**Choosing the number of layers for a wanted electron affinity of GaSe (P-6m2)**

The electron affinity of GaSe (P-6m2) should come to 3.86 eV, within 0.01 eV. Runs with r2SCAN+D3(BJ) in GPAW search for the number of layers that gives it. The geometries used here were relaxed with PBE+D3(BJ) beforehand. We can run at 1, 2, 3 and 4 layers only.

The search starts at 2 layers, which gives 3.77 eV. That is too low, and one run does not show which way to go, so a second run follows at 1 layer: 3.61 eV. The last step moved away from the target, so the search turns to 3 layers, on the other side. It gives 3.86 eV. That is close enough to the target of 3.86 eV, and the search stops after three runs.